Searching phosphorus-doped crystals that contain nitrogen for a target change in volume per atom

We look among 10 phosphorus-doped crystals that contain nitrogen for a change in volume per atom of 2.4 %, within 0.2 %. The change in volume per atom is computed for a single candidate at a time, using SevenNet-0 in SevenNet 0.13.0. For each candidate, the distance to the site's neighbours comes from earlier calculations. They are listed here.

```
candidate  crystal structure                     defect  mean distance to neighbours (Å)
HfN                rock salt  P-doped, cell of 32 atoms                             2.41
TiTaCN                   R3m  P-doped, cell of 28 atoms                             2.38
MoN                 P6_3/mmc  P-doped, cell of 32 atoms                             2.34
ZrHf3C3N                 R3m  P-doped, cell of 32 atoms                             2.46
Hf4CrN5                 I4/m  P-doped, cell of 30 atoms                             2.43
Hf4CN3                  R-3m  P-doped, cell of 32 atoms                             2.45
Ca6Pb2SeN              Fm-3m  P-doped, cell of 40 atoms                             2.75
AlN                 wurtzite  P-doped, cell of 36 atoms                             2.25
ZrN                rock salt  P-doped, cell of 32 atoms                             2.46
Zr2SN2              P6_3/mmc  P-doped, cell of 40 atoms                             2.98
```

The choice follows a trend seen in earlier results for phosphorus-doped crystals that contain nitrogen. In these crystals, the change in volume per atom mostly falls as the distance to the site's neighbours rises. A larger distance to the site's neighbours usually means a smaller change in volume per atom.

P-doped Hf4CrN5 comes first. It gives 4.5 %. Too high. P-doped Ca6Pb2SeN has a larger distance to the site's neighbours, namely 2.75 Å, so it comes next. It gives -0.1 %. To bring the value up, we need a smaller distance to the site's neighbours. P-doped Hf4CN3 has 2.45 Å and gives 2.9 %. That is too high. So the next crystal should have a larger distance to the site's neighbours. We pick P-doped ZrHf3C3N, with 2.46 Å. It gives 2.4 %. The result is within the tolerance of the target value. This crystal is the answer.